Lattice parameter a of MnTl4SnF12 (R-3m) as a function of pressure

Calculations with PBEsol, performed in GPAW 26.7.0, are used to determine the pressure at which MnTl4SnF12 (R-3m) attains a lattice parameter a of 5.969 Å, within 0.030 Å. Calculations can be carried out only at the following settings: 0, 2, 4, 6 and 8 GPa.

Starting at 0 GPa, the calculation gives 6.030 Å. At this stage the result was too high. It is known that pressure usually shortens the lattice parameters. Accordingly, the search moved to 2 GPa, where the calculated value was 5.886 Å. No setting was found. The results for 0 GPa and 2 GPa enclose the target of 5.969 Å without either lying within the tolerance. A straight line between them meets the target at about 0.8 GPa. Of the two, 0 GPa gives the nearer value, 6.030 Å.